At what isotropic strain does the shortest interatomic distance of YN (rock salt) reach 2.469 Å within 0.005 Å? Runs with LDA in the unnamed plane-wave code settle this. Calculations are available only at -2.5, -2, -1.5, -1, 0, +1, +1.5, +2, +2.5 and +3 %, so the answer must be chosen from these settings.

In the first run, at 0 %, the value obtained is 2.410 Å. The value so far is too low. Since stretching the lattice lengthens the bonds, the next run uses +3 %, which gives 2.482 Å. A linear estimate from the last two results puts the target at about +2.46 %, so the run is made at +2.5 %, the closest setting available, and gives 2.470 Å. This agrees with the target of 2.469 Å within the tolerance, so the search ends after three runs.

For reference, the runs described above are listed below in the order of execution.

| strain (%) | shortest distance (Å) |
|---|---|
| 0 | 2.410 |
| 3 | 2.482 |
| 2.5 | 2.470 |